Finding the biaxial strain in the (0001) plane that gives GaIn3SbP3 (R3m) the wanted volume per atom

Question: which biaxial strain in the (0001) plane brings the volume per atom of GaIn3SbP3 (R3m) to 25.86 Å³, within 0.03 Å³? We use r2SCAN calculations in the unnamed plane-wave code to find out. Only the settings -1.5, -1, -0.5 and 0 % can be used for the runs.

We start at 0 %. The result is 26.43 Å³. The value so far is too high. Since stretching a crystal usually gives it more volume, we move to -0.5 %. It gives 26.24 Å³. A straight line through the last two points crosses the target near -1.50 %. The closest setting we can run is -1.5 %. It gives 25.87 Å³. This lies within the tolerance. The search took three runs.